### Finding the pressure that gives PbF2 (fluorite) the mean nearest-neighbour distance we want

The question here is simple: which pressure gives PbF2 (fluorite) a mean nearest-neighbour distance of 2.5108 Å, to within 0.0070 Å? We answer it step by step with PBE calculations in SIESTA 5.4.2. We are limited to a fixed set of settings here, namely 0, 5, 10, 15 and 20 GPa, so no other values can be chosen.

The first run, at 0 GPa, gives 2.5809 Å.

So far the value is too high. Since pressure usually brings the atoms closer together, the next setting to try is 5 GPa, which gives 2.5319 Å.

The last step went the right way but not far enough, so we go further, to 10 GPa. This gives 2.4952 Å.

Neither 5 GPa nor 10 GPa gives a result within the tolerance, even though the target of 2.5108 Å lies between them and they are adjacent settings. The closest result is 2.4952 Å, from 10 GPa. If we join the two results with a straight line, the target is reached at about 7.9 GPa.